**Tuning the density of TaN (WC type) by share of Ta replaced by Nb**

For TaN (WC type), the share of Ta replaced by Nb is varied until the density is 12.58 g/cm³ within 0.30 g/cm³. All runs use MACE-MPA-0 in MACE 0.3.16. Calculations can be run at 0, 33.3, 66.7 and 100 % only.

The search starts at 0 %, with a result of 14.91 g/cm³.

Run one, at the limit of the range, gave too high a value, which leaves the settings on one side. Of these, 66.7 % is next and yields 10.35 g/cm³.

A linear estimate through the last two results gives about 34 %. Nearest available is 33.3 %: 12.60 g/cm³.

That is close enough to the target, so the search stops here.